Here is a search problem. Which of these 9 crystals of four elements has a band gap of 1.031 eV to within 0.090 eV? We answer it with CP2K 2026.2 at the revPBE+D3(BJ) level, one candidate after another. The atomic positions and cell shapes were taken from a relaxation with PBE.

Each candidate's mean atomic mass is known in advance and listed here.

```
candidate    structure  mean atomic mass (u)
AlGa2InO6           Cm                 37.72
Cd2CuAuPb2        F222                149.96
Ca2SnPbO6       P4/mmm                 50.21
Cs5SrCaP3        I-4m2                 88.52
KNaGeF6          F-43m                 27.63
Mg3Zn4CdSe8       P3m1                 67.41
Sb2AsPO10           C2                 36.39
SrHgTeO           Cmcm                107.95
Zn3Cd2Se2S3         Cm                 67.51
```

Earlier results for crystals of four elements show that those with a higher mean atomic mass mostly have a smaller band gap. We use this to guide the choice.

First up is Mg3Zn4CdSe8, with a result of 1.405 eV. Since the result exceeds the target, the next candidate has a higher mean atomic mass. This is Zn3Cd2Se2S3 (67.51 u), which gives 1.241 eV. That's above the target. Next is SrHgTeO, whose mean atomic mass is higher at 107.95 u, and it gives 0.243 eV. A linear estimate from the last two results suggests a mean atomic mass of roughly 76.02 u. We take Cs5SrCaP3, whose mean atomic mass of 88.52 u is nearest, and get 0.283 eV. The search ends without finding a suitable crystal. By our rule and the values computed so far, the mean atomic mass should lie between 67.51 u and 88.52 u, yet none of the remaining candidates falls there. The closest result was for Zn3Cd2Se2S3, which gave 1.241 eV.